This search looks for the thickness of a film with (110) faces that brings the density of states near the Fermi level of AlCo (CsCl type) to 1.474 states/eV per atom, to within 0.040 states/eV per atom, using LDA calculations in VASP. The set of permitted settings is limited to 3.9, 5.9, 7.9 and 9.9 Å.

The search starts at 5.9 Å, where the result is 0.837 states/eV per atom. Too low, but a single run cannot show which way to move. The second run, at 7.9 Å, yields 0.663 states/eV per atom. The last step went the wrong way. The next run is at 3.9 Å, on the other side, and gives 1.448 states/eV per atom. The target of 1.474 states/eV per atom is met within the tolerance after three runs.

The table below lists all runs described above, in the order in which they were made.

```
thickness (Å)	DOS within 0.2 eV of the Fermi level (states/eV per atom)
5.9	0.837
7.9	0.663
3.9	1.448
```